The aim was to find the biaxial strain in the (0001) plane at which the mean nearest-neighbour distance of TiAl3C3 (P6_3/mmc) reached 2.026 Å, within 0.002 Å. This was done with MACE-MPA-0 calculations in MACE 0.3.16. Only the settings -2, -1, 0, +1 and +2 % were available for the runs.

The search began at +2 %, which gave 2.060 Å. At this stage the result was too high. It is known that stretching a crystal usually moves its atoms apart, so the search moved to +1 %. There the value was 2.052 Å. Drawing a straight line through the last two results placed the target near -2.3 %. The closest setting available was -2 %, and it gave 2.011 Å. A linear estimate from the last two runs put the target at about -0.9 %, so the next run was made at the nearest available setting, -1 %. It gave 2.025 Å. Since this fell within the tolerance, the search stopped after four runs.